CrGeTe3 (single layer): adjusting biaxial strain in its plane to reach a required mean nearest-neighbour distance

In this example, runs with PBEsol in VASP are made at different settings of biaxial strain in its plane until the mean nearest-neighbour distance of CrGeTe3 (single layer) lies within 0.0010 Å of 2.5971 Å. Only the settings 0, +0.8, +1.6 and +3.2 % can be computed.

At 0 %, the starting point, the result is 2.5837 Å. Result so far: too low. Physical basis for the next step: stretching a crystal usually moves its atoms apart. Next setting: +0.8 %, giving 2.5901 Å.

A linear estimate gives about +1.67 %. The next run uses the nearest available setting, +1.6 %, and yields 2.5968 Å. This agrees with the target of 2.5971 Å to within the tolerance, which ends the search after three runs.